A value of the biaxial strain in the (001) plane is sought for which Ta2NbSi6 (C222) has a strain normal to the plane of -0.5 %, within 0.1 %. The strain normal to the plane is calculated with PBEsol using Quantum ESPRESSO 7.5. No settings other than -3, -1.5, +1.5 and +3 % are available for runs.

The first run, at +3 %, gives -1.0 %.

The current value being too low, the next setting is taken on the side indicated by the fact that a crystal that is stretched in a plane usually gets thinner across it. At +1.5 %, -0.5 % is found.

The result agrees with the target, -0.5 %, to within the tolerance. The search is therefore stopped.